We search 10 sheets that contain selenium for an electron affinity of 4.16 eV, allowing 0.06 eV either way. One candidate at a time, the electron affinity is calculated with vdW-DF-cx in VASP 6.6.1. Before these calculations, all structures were relaxed with PBE+D3(BJ). The table below gives the band gap for each candidate, taken from earlier calculations.

```
candidate          form  band gap (eV)
GeAsSe         3 layers          1.538
WMoSe4         4 layers          0.868
WSe2           2 layers          1.245
ZrHf2Se6   single layer          0.428
Al2TeSe        2 layers          1.416
Mo2Se3S        2 layers          1.149
GeSn2Se6       3 layers          0.250
SnSe2          2 layers          0.596
In2SeS         2 layers          1.185
PtSe2          2 layers          0.185
```

Earlier results show that, for sheets that contain selenium, the electron affinity is mostly smaller where the band gap is larger. This is the rule we use to pick candidates.

Starting with SnSe2, we find an electron affinity of 5.43 eV. The result is above the target. We therefore move to a larger band gap and try GeAsSe (1.538 eV), which gives 4.09 eV. From a straight line through the previous two results, the target should sit at a band gap near 1.489 eV. The best match left is Al2TeSe, whose band gap is 1.416 eV, and it gives 4.01 eV. Al2TeSe did not behave as the rule of thumb suggested: its result moved away from the target. So the band gap is not the whole story, and we keep searching. We are too low, which points to a crystal with a smaller band gap. With 1.245 eV, WSe2 fits, and it gives 3.83 eV. The result for WSe2 moved away from the target, against the rule of thumb, so band gap is not all that matters. The search goes on. We are too low, which points to a crystal with a smaller band gap. With 0.868 eV, WMoSe4 fits, and it gives 4.15 eV. This crystal matches the target of 4.16 eV, so the search ends after five runs.